For In4P3N (R3m), the volume per atom depends on the strain along [1-100] under uniaxial stress. Runs with MACE-MPA-0+D3(BJ) in MACE 0.3.16 find the strain along [1-100] under uniaxial stress that gives 22.94 Å³, within 0.01 Å³. Calculations can be done at -3, -2, -1 and 0 % and at no other setting.

Run 1 is at 0 %. It gives 23.12 Å³.

The value is too high. We know that stretching a crystal usually gives it more volume. So we move to -2 %. The result is 22.94 Å³. The result is close enough to the target. No further run is needed.